## Finding a target minimum direct gap among crystals of space group Pm

It is to be determined which of 16 crystals of space group Pm reaches a minimum direct gap of 1.08 eV, with a tolerance of 0.10 eV. The calculations are run one candidate at a time in GPAW, with WC. Prior to these calculations, the structures were relaxed with PBEsol. Already available for all candidates is the mean atomic mass, as listed below.

\begin{tabular}{lr}
\hline
candidate & mean atomic mass (u) \\
\hline
Zn3CdSeS3 & 60.46 \\
ZrTiSi2O8 & 26.94 \\
Si7Ge9 & 53.14 \\
Zn6Te3Se2S & 80.42 \\
BaTi2PbO6 & 53.63 \\
Si2Ge3SnN8 & 36.06 \\
MgZnSn2O4 & 48.89 \\
ZrSi2SnO8 & 32.84 \\
ScAl2GaN4 & 28.08 \\
NaLiLa2Sn4O12 & 48.73 \\
Al6AsP5 & 32.64 \\
Hg2Pb2Te3Se & 159.67 \\
Al2GaAsN4 & 31.83 \\
Al2In2AsP3 & 56.43 \\
TaVO5 & 44.56 \\
Zn3HgS4 & 65.62 \\
\hline
\end{tabular}

Previous calculations on crystals of space group Pm mostly show a smaller minimum direct gap for those with a higher mean atomic mass. The search was guided accordingly.

The search is started with NaLiLa2Sn4O12. Its minimum direct gap is found to be 2.33 eV. The result is above the target. Zn6Te3Se2S, whose mean atomic mass is higher (80.42 u), is calculated next, and 0.92 eV is obtained. Fitting a straight line to the last two results gives a mean atomic mass of about 76.82 u. So Zn3HgS4 is next, at 65.62 u. Its result is 1.09 eV. The target of 1.08 eV is met within the tolerance, so this crystal is the one that was looked for.